This section searches 9 crystals of space group R-3 for one whose density is 7.485 g/cm³, within 0.200 g/cm³. Each candidate is calculated in turn with PET-OMat-S in UPET.

Each candidate's mean atomic mass is known beforehand and is shown in the following table.

| candidate | mean atomic mass (u) |
|---|---|
| NdMo6Te8 | 116.0 |
| MnFeC2O6 | 23.1 |
| Cr2Te3 | 97.4 |
| TiTa6 | 161.9 |
| TiVO3 | 29.4 |
| ZnFeC2O6 | 24.1 |
| MgCuO3 | 27.2 |
| InCuC2O6 | 29.8 |
| KSbP2O8 | 29.2 |

Among crystals of space group R-3, a higher mean atomic mass has mostly gone with a higher density in earlier results, and the search uses this as a guide.

1. The first result is that of TiVO3: 4.425 g/cm³.
2. The result lies below the target. The next candidate therefore has a higher mean atomic mass: Cr2Te3, at 97.4 u, which gives 6.380 g/cm³.
3. This is too low, so a crystal with a higher mean atomic mass is next: NdMo6Te8, whose mean atomic mass is 116.0 u. It gives 7.599 g/cm³.

This matches the target of 7.485 g/cm³, so the search stops with this crystal.